At which biaxial strain in the (0001) plane does the band gap of GaInP2 (P3m1) reach 1.165 eV, within 0.020 eV? Calculations with G0W0@PBE in ABINIT 10.8.3 answer this. All crystal structures had first been relaxed with PBEsol, and the calculations start from these. Only the settings -1.6, -0.8, 0, +0.8 and +1.6 % are available for the runs, so the answer has to be one of these.

We start at +1.6 %. The result is 1.076 eV. Next comes +0.8 %, which gives 1.176 eV. It is chosen because the first run, made at the extreme setting, gave a value that was too low, so only settings on the opposite side are left to try. This meets the target of 1.165 eV within the tolerance, and the search ends.